Our question concerns SrO (rock salt): which biaxial strain in the (001) plane yields a volume per atom of 17.10 Å³ within 0.03 Å³? We proceed by running PBEsol calculations in VASP. Calculations are available only at 0, +0.75, +1.5 and +2.25 %, so the answer has to be one of these settings.

We begin at 0 % and obtain 16.92 Å³. At present the result is too low. We know that stretching a crystal usually gives it more volume, and this points towards +1.5 %. That setting gives 17.30 Å³. A linear estimate based on the last two results gives about +0.71 %. The closest setting available is +0.75 %, and there the result is 17.11 Å³. Since this is within the tolerance of the target value, the search is complete after three runs.